### Adjusting share of Te replaced by Se to reach a target density in Zn3CdTe4 (P-43m)

The aim is to find the share of Te replaced by Se at which the density of Zn3CdTe4 (P-43m) reaches 5.36 g/cm³, within 0.01 g/cm³, using r2SCAN calculations in VASP. We can run the calculations at 0, 25, 50, 75 and 100 %, and at no other settings.

At 0 %, the first result is 5.64 g/cm³. Starting from an end setting gave a result that is too high. The search therefore proceeds in the one direction left open, to 50 %, where the result is 5.53 g/cm³. That step went the right way but not far enough, so the next run is at 75 %. It gives 5.45 g/cm³. Going further in the same direction, the run at 100 % gives 5.36 g/cm³. That is close enough to 5.36 g/cm³, and the search stops after four runs.